At which pressure does the density of C5F4 (P2_1/c) come to 2.24 g/cm³, within 0.01 g/cm³? We answer this with r2SCAN+D3(BJ) calculations in the unnamed code. Runs are available at 0, 0.5, 1 and 1.5 GPa and at no other setting.

At 0 GPa, the first calculation yields 2.08 g/cm³. With the value too low, the study turns to the side that the physics favours, because pressure raises the density. It runs 1 GPa and obtains 2.24 g/cm³. This falls inside the tolerance, and no further run is needed.